### Locating a specified elastic constant C12 among crystals that contain silicon

Target: an elastic constant C12 of 113.1 GPa, within 4.0 GPa, among 10 crystals that contain silicon. Each candidate is calculated with PET-OMAD-S in UPET 0.3.1, one after the other. For each candidate, the formation energy is already known from earlier calculations:

```json
[
  {"candidate": "Si3C5 (P-43m)", "formation energy (eV/atom)": 0.14},
  {"candidate": "SiSn3Pb6 (R3m)", "formation energy (eV/atom)": 0.25},
  {"candidate": "BSi2As (I-42d)", "formation energy (eV/atom)": -0.07},
  {"candidate": "Si7Sn5 (P3m1)", "formation energy (eV/atom)": 0.17},
  {"candidate": "YPd2Si2 (I4/mmm)", "formation energy (eV/atom)": -1.02},
  {"candidate": "SrSi2 (P6/mmm)", "formation energy (eV/atom)": -0.41},
  {"candidate": "ZrW3Si7Ge (I4mm)", "formation energy (eV/atom)": -0.38},
  {"candidate": "Ru4Si3Ge (R3)", "formation energy (eV/atom)": -0.61},
  {"candidate": "BaSrSi4 (I-4m2)", "formation energy (eV/atom)": -0.40},
  {"candidate": "HfPdSi (half-Heusler)", "formation energy (eV/atom)": -0.77}
]
```

The choice of candidate follows a trend from earlier results for crystals that contain silicon: where the formation energy is higher, the elastic constant C12 is mostly lower.

For SiSn3Pb6, the first candidate, the result is 25.7 GPa. To raise the result, the search moves to a lower formation energy, choosing HfPdSi (-0.77 eV/atom). Its result is 143.4 GPa. Drawing a straight line through the last two results places the target near a formation energy of -0.51 eV/atom. Next is Ru4Si3Ge (-0.61 eV/atom), which gives 134.4 GPa. From the last two results, a linear estimate puts the target at about -0.23 eV/atom in formation energy. Among those left, ZrW3Si7Ge is nearest at -0.38 eV/atom, and its result is 54.5 GPa. Linear estimate from the last two results: a formation energy of about -0.55 eV/atom. Nearest candidate left: SrSi2, with -0.41 eV/atom, giving 72.7 GPa. Result of the search: no match. Over five runs, the computed values together with the search rule have placed the expected formation energy between -0.61 eV/atom and -0.41 eV/atom, and no untried candidate is in that range. The closest value obtained is 134.4 GPa for Ru4Si3Ge.